At which biaxial strain in the (001) plane does the volume per atom of ZrNi2PdSi4 (Pm) come to 14.070 Å³, within 0.010 Å³? Calculations with PBEsol, run in VASP, are used to settle this. The available settings are 0, +1.5, +3 and +4.5 %, and runs at any other setting are not possible.

The initial run is made at 0 % and returns 14.013 Å³. The value obtained so far is too low. Because stretching a crystal usually gives it more volume, the search moves to +3 %, which gives 14.112 Å³. Drawing a straight line through the two most recent results puts the target near +1.7 %, so the next run uses the closest available setting, +1.5 %, and obtains 14.066 Å³. The value is close enough to the target, and the workflow ends the search at this point.